Search over the share of Ge replaced by Sn for Ge (diamond), target entropy at 298 K 44.1 J/(K·mol of atoms), tolerance 0.5 J/(K·mol of atoms). Method PBEsol, program VASP. Only the following settings are open for runs: 0, 37.5, 50, 87.5 and 100 %.

Run 1, at 50 %, gives 38.6 J/(K·mol of atoms). The value is below the target, and the direction is not yet known. Second run at 0 % gives 32.5 J/(K·mol of atoms). Straight-line estimate: 95 %. Next run at the nearest available setting, 100 %. Result 44.2 J/(K·mol of atoms). The target was 44.1 J/(K·mol of atoms), and this result is within tolerance. Done.